# Searching among crystals that contain strontium for a crystal with a chosen elastic constant C44

This search looks among 13 crystals that contain strontium for an elastic constant C44 of 63.6 GPa within 3.0 GPa. Each candidate is calculated in turn with MACE-MPA-0 in MACE. From earlier calculations, formation energy is already known for each candidate:

| candidate | formation energy (eV/atom) |
|---|---|
| BaSrRu2O6 (P4/mmm) | −1.88 |
| K5Sr2Bi3 (I4/mmm) | −0.53 |
| SrCaHf2O6 (Fm-3m) | −3.46 |
| SrPBr (I4mm) | −0.88 |
| SrTaNiAs2 (I-4m2) | −0.65 |
| BaSrHfPbO6 (P4_2/mmc) | −2.66 |
| Sr2HfTiO6 (P4mm) | −3.40 |
| Na5Sr2As3 (I4/mmm) | −0.60 |
| SrTi2PbO6 (Fm-3m) | −2.88 |
| SrMgSO (R3m) | −2.08 |
| SrRuO3 (cubic perovskite) | −1.89 |
| Sr2HfSnO6 (P4/m) | −2.96 |
| Sr2Hf3PbO9 (P4/mmm) | −3.25 |

For crystals that contain strontium, earlier results indicate that elastic constant C44 mostly falls where formation energy is higher. The search uses this to pick candidates. Starting with Sr2HfTiO6, the calculation gives 76.2 GPa. Since the result is above the target, Sr2HfSnO6 is chosen next for its higher formation energy of −2.96 eV/atom. Its result is 87.9 GPa. That is further from the target than before, so the formation energy of Sr2HfSnO6 did not predict it well. The search continues. Since the result is too high, SrRuO3 is chosen next for its higher formation energy of −1.89 eV/atom, and it gives 63.7 GPa. The search is complete after three runs, since this crystal meets the target.